We search 9 crystals that contain manganese for a maximum zone-centre phonon frequency without LO shift of 232.6 cm⁻¹. The tolerance is 10.0 cm⁻¹. Candidates are calculated one at a time with SevenNet-l3i5 in SevenNet. Each candidate's mean atomic mass is known in advance, as follows:

| candidate | structure | mean atomic mass (u) |
|---|---|---|
| Mn2Ni4AuSi | R-3m | 71.2 |
| Li2MnO2 | P-3m1 | 20.2 |
| Ti2MnFe | P4/mmm | 51.6 |
| VMnN2 | R-3m | 33.5 |
| Mn2SiGe | P2_1 | 52.6 |
| V3Mn3Sn2 | Amm2 | 69.4 |
| Mn2FeNi | P2/m | 56.1 |
| MnCoCu3Pd3 | Pmm2 | 78.0 |
| Mn3Co2Ni | P4/mmm | 56.9 |

We know something from earlier results. In crystals that contain manganese, the maximum zone-centre phonon frequency without LO shift is mostly lower when the mean atomic mass is higher. The search uses this.

The first candidate is Ti2MnFe. Its maximum zone-centre phonon frequency without LO shift comes out as 324.5 cm⁻¹.

The result is too high. V3Mn3Sn2 has a higher mean atomic mass, namely 69.4 u. It comes out at 297.1 cm⁻¹.

We are above the target. We pick a crystal with a higher mean atomic mass. That is MnCoCu3Pd3, with 78.0 u, and it gives 223.3 cm⁻¹.

The target was 232.6 cm⁻¹. This crystal meets it, so the search stops here.